Here the question is which of 10 crystals of space group I-4 reaches an effective hole mass of 0.19 mₑ, within 0.04 mₑ. We answer it by calculating one candidate after another with PBEsol in VASP. The table below collects the minimum direct gap of every candidate, taken from earlier calculations.

```
candidate   minimum direct gap (eV)
Na2HgI4                         2.2
VBi2AsO8                        2.3
Si9Ge                           1.1
Li2CuPS4                        2.1
Ga2CdSe4                        1.4
MgZnSi2Sb4                      0.5
MgZnSi2As4                      1.1
LiPbBO4                         1.7
Si5PbN8                         2.4
Ca2SiSnP4                       1.7
```

Earlier results indicate that, within crystals of space group I-4, the effective hole mass is mostly larger where the minimum direct gap is larger. This trend guides the selection.

We begin with MgZnSi2Sb4 and obtain 0.10 mₑ. Too low, so we pick a crystal with a larger minimum direct gap. The choice is Si9Ge, at 1.1 eV, which gives 0.21 mₑ. The search therefore ends with this crystal, after two runs.